Calculations with PBEsol in VASP are used to find the strain along [100] under uniaxial stress at which the volume per atom of HfTi2VO8 (Cmmm) equals 10.786 Å³ to within 0.010 Å³. Within this work, runs are possible at -1.6, -0.8, 0, +0.8 and +1.6 % and at no other settings.

With -0.8 % as the first setting, the result is 10.610 Å³. It is known that stretching a crystal usually gives it more volume. With the present value too low, the next run therefore uses 0 %, which yields 10.670 Å³.

A straight line through the last two runs reaches the target at about +1.55 %. The nearest available setting is +1.6 %, and it gives 10.791 Å³. The tolerance is satisfied at this point, which concludes the search.

The complete set of runs, arranged in the order in which they were made, is given in the table that follows.

| strain (%) | volume per atom (Å³) |
|---|---|
| -0.8 | 10.610 |
| 0 | 10.670 |
| 1.6 | 10.791 |